The question is which of 10 crystals of two elements has a minimum optical phonon frequency equal to 465 cm⁻¹ to within 20 cm⁻¹. Candidates are calculated one after another with rev-vdW-DF2, using CP2K. For each candidate, the volume per atom from earlier calculations is as follows.

```
candidate,volume per atom (Å³)
WN (WC type),10.192
Ta3Nb (Fm-3m),18.006
MoAs (I4_1md),16.613
BaSn5 (P6/mmm),31.500
AlIr3 (Cu3Au type),14.221
HgS (P3_221),24.378
NbSe2 (R-3m),22.534
CaF2 (fluorite),13.729
NbN (WC type),10.971
TaPt2 (I4/mmm),16.222
```

In earlier results for crystals of two elements, crystals with a larger volume per atom mostly had a lower minimum optical phonon frequency, and this is used to direct the search.

The search begins with AlIr3, which gives 90 cm⁻¹.

The value is too low. WN, with its smaller volume per atom of 10.192 Å³, is calculated next and yields 469 cm⁻¹.

This is the crystal that was looked for. No further candidates are examined.